Calculations with PBEsol in Quantum ESPRESSO 7.5 determine the change in volume per atom of 8 phosphorus-doped crystals that contain arsenic, one at a time, until one comes to -1.2 %, within 0.1 %.

Earlier calculations provide the distance to the site's neighbours of all candidates. They are listed here.

```json
[
  {"candidate": "Nb6AlAs", "crystal structure": "Pm-3", "defect": "P-doped, cell of 32 atoms", "mean distance to neighbours (Å)": 2.8129},
  {"candidate": "Cu2AuAsS4", "crystal structure": "P-42m", "defect": "P-doped, cell of 32 atoms", "mean distance to neighbours (Å)": 2.1102},
  {"candidate": "Al3SbAs2", "crystal structure": "P3m1", "defect": "P-doped, cell of 24 atoms", "mean distance to neighbours (Å)": 2.3905},
  {"candidate": "BaFe2As2", "crystal structure": "I4/mmm", "defect": "P-doped, cell of 25 atoms", "mean distance to neighbours (Å)": 2.1700},
  {"candidate": "SrAl2InAs", "crystal structure": "P3m1", "defect": "P-doped, cell of 30 atoms", "mean distance to neighbours (Å)": 2.5704},
  {"candidate": "YAs", "crystal structure": "rock salt", "defect": "P-doped, cell of 32 atoms", "mean distance to neighbours (Å)": 2.8381},
  {"candidate": "Rh2As", "crystal structure": "antifluorite", "defect": "P-doped, cell of 24 atoms", "mean distance to neighbours (Å)": 2.3945},
  {"candidate": "BaRh2As2", "crystal structure": "I4/mmm", "defect": "P-doped, cell of 25 atoms", "mean distance to neighbours (Å)": 2.3112}
]
```

The choice among phosphorus-doped crystals that contain arsenic is guided by earlier results. Within phosphorus-doped crystals that contain arsenic, a larger distance to the site's neighbours mostly comes with a larger change in volume per atom.

The first candidate is P-doped Nb6AlAs, with a change in volume per atom of -0.6 %. The result exceeds the target. P-doped SrAl2InAs, whose distance to the site's neighbours is smaller at 2.5704 Å, follows and gives -0.8 %. With the value too high, the next candidate is P-doped Al3SbAs2, with a smaller distance to the site's neighbours (2.3905 Å). It yields -3.1 %. Too low, so the search moves to a larger distance to the site's neighbours. P-doped Rh2As, with 2.3945 Å, gives -1.2 %. This is the crystal sought. The search took four runs.